At which pressure does the minimum direct gap of WMoO6 (P4/mmm) come to 0.590 eV, within 0.004 eV? The question was answered with r2SCAN calculations carried out in VASP. Runs are available at 0, 4, 8 and 16 GPa and at no other settings, which means the setting in question can only be one of these.

Starting at 0 GPa, the calculation gives 0.567 eV. The first run sat at one end of the available settings, and its value came out too low. That left settings on one side only, so the search moved to 8 GPa, which gave 0.613 eV. Drawing a straight line through the two most recent points puts the target at roughly 4.0 GPa, and the run at 4 GPa, the nearest available setting, yields 0.591 eV. That is close enough to 0.590 eV to fall within the tolerance, and no further runs were needed.